Band gap of HfIN (single layer) as a function of biaxial strain in its plane

The task: find the biaxial strain in its plane at which the band gap of HfIN (single layer) comes to 1.12 eV, within 0.01 eV. The runs use optB88-vdW in VASP. For this search, the available settings are -2, -1, 0, +1 and +2 %. Values in between cannot be calculated.

The search begins at 0 %, with a result of 0.98 eV. The result is too low. One run says nothing about direction. So -1 % is tried. The result is 0.91 eV. Next comes a linear estimate. The last two runs point to about +2.0 %. At +2 %, the closest setting, the result is 1.12 eV. Close enough. The target of 1.12 eV is reached, and the search ends after three runs.